## Searching crystals that contain gallium for a crystal with the wanted formation energy

The question is which of 12 crystals that contain gallium has a formation energy of -0.308 eV/atom, within 0.060 eV/atom. I calculate the formation energy with PBEsol in Quantum ESPRESSO 7.5, one candidate at a time. Here is the mean nearest-neighbour distance for each candidate, as known from earlier calculations.

```
candidate,mean nearest-neighbour distance (Å)
Ga3Pt (Pm-3n),2.567
AlGa2In3N6 (P3m1),2.003
Ga2In2AsP3 (Pmm2),2.428
Ga4InSb5 (I-4m2),2.669
Al2Ga5InP8 (I-4),2.369
Ti4Ga2CN (P-3m1),2.251
Sc2AlGa3P5N (P31m),2.236
ScAl6GaN8 (F-43m),1.913
LiGaPdF6 (P-31c),1.946
ZnGaTlO4 (R3m),1.998
Sc3GaN4 (Pm-3m),2.212
AlGa3As2N2 (Cm),2.073
```

I let earlier results for crystals that contain gallium guide the choice. In those, the formation energy is mostly higher where the mean nearest-neighbour distance is larger. First comes Sc2AlGa3P5N. Its formation energy is -0.487 eV/atom. That is too low, so I take a crystal with a larger mean nearest-neighbour distance next: Ti4Ga2CN, whose mean nearest-neighbour distance is 2.251 Å. It gives -1.100 eV/atom. The result for Ti4Ga2CN moves away from the target, against the rule of thumb, so the mean nearest-neighbour distance is not all that counts. Since the result lies below the target, I pick Ga3Pt, whose mean nearest-neighbour distance is larger at 2.567 Å. It gives -0.298 eV/atom. This meets the target -0.308 eV/atom within the tolerance, and the search ends with this crystal.